**Search for the shear strain between [0001] and [1-100] at which GaN (wurtzite) reaches a given lattice thermal conductivity at 300 K**

At which shear strain between [0001] and [1-100] does the lattice thermal conductivity at 300 K of GaN (wurtzite) reach 206.3 W/(m K), within 0.5 W/(m K)? Calculations with PET-OMAD-S in UPET 0.3.1 answer this. Calculations can be run at 0, +1.5, +3 and +4.5 % and at no other settings.

Starting at +3 %, the result is 202.8 W/(m K). This is too low, and one run does not show which way to go, so a second run is made at +1.5 %. It gives 206.3 W/(m K). The result lies within the tolerance of the target, and the search stops after two runs.